Required volume per atom for a target pressure in Mo (fcc)

We need the volume per atom that brings the pressure of Mo (fcc) to 0.6 GPa, within 0.2 GPa. Runs are made with LDA in the unnamed code. The calculations cover 15.243, 15.244, 16.363 and 16.463 Å³. No other settings are available.

Start at 15.244 Å³. Result: 0.0 GPa. Current result: too low. From physics, a smaller volume means a higher pressure. So the search moves to 15.243 Å³. Result: 0.5 GPa. This falls within the tolerance, and the search is done.